We seek, among 9 crystals that contain magnesium, a crystal whose product of resistivity and mean free path equals 8.45 ×10⁻¹⁶ Ω m² to within 0.30 ×10⁻¹⁶ Ω m², calculating the product of resistivity and mean free path of each candidate in turn with GPAW 26.7.0 using PBEsol. For each of the candidates, the Fermi velocity has already been calculated in earlier work, and these values are collected in the table below.

```
candidate	mean Fermi velocity (×10⁵ m/s)
MgMnBi (half-Heusler)	2.497
MgCd (Pmma)	9.624
MgIn (R-3m)	12.013
Li2MgTl (Heusler)	10.127
MgInGe (half-Heusler)	8.152
MgTl (CsCl type)	13.420
Li2MgPb (Heusler)	8.641
MgCuSn (half-Heusler)	10.074
MgAg (CsCl type)	12.709
```

The choice of candidates was guided by earlier results for crystals that contain magnesium, in which a higher Fermi velocity is mostly accompanied by a smaller product of resistivity and mean free path.

The search starts with MgMnBi, for which the calculation gives 17.19 ×10⁻¹⁶ Ω m². Too high a result leads next to Li2MgTl, whose Fermi velocity of 10.127 ×10⁵ m/s is higher, and the calculation gives 11.29 ×10⁻¹⁶ Ω m². The value lies above the target, which points to a candidate whose Fermi velocity is higher. For MgAg, with 12.709 ×10⁵ m/s, the result is 9.12 ×10⁻¹⁶ Ω m². As the result exceeds the target, the search turns to a crystal with a higher Fermi velocity, namely MgTl (13.420 ×10⁵ m/s), and obtains 8.48 ×10⁻¹⁶ Ω m². This value matches the target of 8.45 ×10⁻¹⁶ Ω m² within the tolerance, so this crystal is the one sought.